# Matching a desired elastic constant C12 within a set of crystals that contain zinc

Among 10 crystals that contain zinc, one with an elastic constant C12 of 41.63 GPa (tolerance 3.00 GPa) is sought. Candidates are calculated one after the other with SevenNet-0 in SevenNet 0.13.0.

For each candidate, the volume per atom is already known from previous calculations. The values are:

| candidate | volume per atom (Å³) |
|---|---|
| Zn3Te2Se (I-4m2) | 27.5 |
| ZnSn2Te3 (P-3m1) | 29.6 |
| ZnSnO3 (R32) | 11.9 |
| Zn2Al3GaO8 (R-3m) | 10.0 |
| Zn3HgO4 (P3m1) | 13.7 |
| LaZn (CsCl type) | 26.6 |
| LaZnGa (P-6m2) | 23.5 |
| MnZnS2 (R3m) | 21.1 |
| MgZnTe2 (P4/mmm) | 25.5 |
| MgZnIn4O8 (F-43m) | 13.3 |

The choice of candidates is guided by earlier results for crystals that contain zinc, in which a larger volume per atom mostly came with a lower elastic constant C12.

1. A first calculation, for MnZnS2, yields 50.08 GPa.
2. The result lies above the target. We therefore move to a larger volume per atom and calculate MgZnTe2 (25.5 Å³), which yields 45.93 GPa.
3. That is above the target, so we choose LaZn, whose volume per atom of 26.6 Å³ is larger. It gives 43.03 GPa.

It matches the target of 41.63 GPa within the tolerance, and the search stops after three runs.